Question: at which biaxial strain in its plane does HfNbS4 (single layer) reach a film height of 2.96 Å, to within 0.01 Å? The answer comes from PET-OMAD-S calculations run in UPET 0.3.1. We only have calculations at -2, -1, 0, +1 and +2 %, so those are the settings to choose from.

At 0 %, the first result is 3.02 Å.
This is too high. A single run can't tell us which way to move, so the next run is at -1 %, giving 3.05 Å.
A straight line through the last two runs reaches the target at about +2.0 %. The nearest available setting is +2 %, which gives 2.95 Å.
This is close enough to the target of 2.96 Å, and the search ends after three runs.